This section searches 11 crystals of two elements for a mean nearest-neighbour distance of 2.6726 Å, with a tolerance of 0.0200 Å. The calculations use PBEsol in VASP and proceed candidate by candidate.

The following table gives the known mean atomic mass of each candidate.

```
candidate          mean atomic mass (u)
HfAu (P4/nmm)                       188
CoSi (P6_3/mmc)                      44
Co5Ru (C2/m)                         66
MgSi2 (R-3m)                         27
AgRu (NiAs type)                    104
IrRu (R-3m)                         147
Zn3As2 (P4_2/nmc)                    69
Ti3Ta2 (P3m1)                       101
RhRu9 (P-6m2)                       101
PtSn2 (Pnnm)                        144
CoRu3 (Immm)                         91
```

For crystals of two elements, previous results link the two properties. A higher mean atomic mass usually comes with a larger mean nearest-neighbour distance. This guides the choice.

The search starts with HfAu. The result is 2.8222 Å. Too high a result points to a crystal with a lower mean atomic mass. The choice is IrRu, with 147 u. It yields 2.6845 Å. This meets the target of 2.6726 Å within the tolerance. The crystal sought has been found after two runs.